The aim of this part of the work was to locate the biaxial strain in the (001) plane for which the in-plane stress of MnNi6Pt5 (P4/mmm) equals 1.823 GPa within a tolerance of 0.500 GPa. The calculations were carried out with PBEsol in VASP 6.6.1. Since runs are possible only at -2, -1, +1 and +2 %, the answer is restricted to these values.

The first calculation, at +2 %, gives 3.418 GPa. It is known that more stretching needs more tensile stress. As the current result was too high, this pointed to −1 % as the next setting, and the run there gave −2.588 GPa. Drawing a straight line through the last two points suggests that the target is reached at roughly +1.2 %. At the nearest available setting, +1 %, the calculation yields 1.963 GPa. This value lies within the tolerance, so the search was complete after three runs.